Which biaxial strain in its plane gives SnPbO2 (single layer) the wanted band gap

PBE0@PBE calculations in GPAW are used to find at which biaxial strain in its plane the band gap of SnPbO2 (single layer) equals 3.985 eV, within 0.020 eV. PBE was used beforehand to relax the crystal structures. The accessible settings are limited to 0, +1, +2 and +4 %, and no intermediate values can be run.

The search starts at 0 %, which gives 4.061 eV. With the first run at the end of the available range and its result too high, all remaining candidates lie on one side. +2 % is tried next and gives 3.889 eV. Using a straight line through the last two runs, the estimate is about +0.9 %. The nearest setting, +1 %, yields 3.977 eV. The search is complete, since this value is within the tolerance.

For reference, the complete set of runs is collected here in the order they were made.

```
strain (%)	band gap (eV)
0	4.061
2	3.889
1	3.977
```